**Which of the crystals that contain magnesium has the minimum optical phonon frequency we want?**

Our task is to find, among 10 crystals that contain magnesium, a crystal whose minimum optical phonon frequency is 59 cm⁻¹, within 3 cm⁻¹. We use MACE-MPA-0 in MACE 0.3.16 and calculate one candidate after another.

Earlier calculations give us the bulk modulus of every candidate, listed here:

```
candidate	structure	bulk modulus (GPa)
Mg4CdO5	I4/m	142
MgCr4O8	F-43m	108
MgZnSnO4	Pmma	135
CaMgPt3O8	R3m	119
MgCd3O4	P3m1	91
Mg2Cu3O5	I-4m2	116
MgPbO3	R3c	122
Mg2PbS3	P-3m1	65
Y3MgO	Pm-3m	73
MgZn4CdTe6	C2	42
```

We can use a trend seen in earlier results for crystals that contain magnesium. Those with a higher bulk modulus mostly have a higher minimum optical phonon frequency, which tells us where to look.

1. The first candidate is CaMgPt3O8, which gives 124 cm⁻¹.
2. The value is above the target. We move to a lower bulk modulus and pick Mg2PbS3, with 65 GPa, which gives 61 cm⁻¹.

We have found our crystal, so the search is finished.